Choosing the biaxial strain in the (0001) plane for a wanted in-plane stress of AlAgSeS (R3m)

Aim: find the biaxial strain in the (0001) plane at which AlAgSeS (R3m) has an in-plane stress of -2.36 GPa, within 0.20 GPa, using r2SCAN+D3(BJ) in the unnamed plane-wave code. Settings are limited to -3, -1.5, +1.5 and +3 %.

First run at -1.5 %: -1.09 GPa.

More stretching needs more tensile stress. With the current value too high, the next setting is -3 %, which yields -2.27 GPa. With this result inside the tolerance, the search is complete.